The aim was to find the biaxial strain in the (0001) plane at which the band gap of Mg4Zn3O7 (R-3m) came to 2.331 eV, within 0.007 eV. The runs used LDA in CP2K 2026.2. The atomic positions and cells came from an earlier relaxation with r2SCAN. Only a fixed set of settings was available for the simulations: -3, -2, -1 and 0 %.

At 0 %, the starting point, the result was 2.279 eV. An extreme setting opened the search and produced a value below the target. The next step therefore went the only way left, to −2 %, where the result was 2.377 eV. The last two runs, joined by a straight line, pointed to roughly −1.1 %. At −1 %, the closest setting on offer, the result was 2.330 eV. With that, the target of 2.331 eV was met, and the search stopped.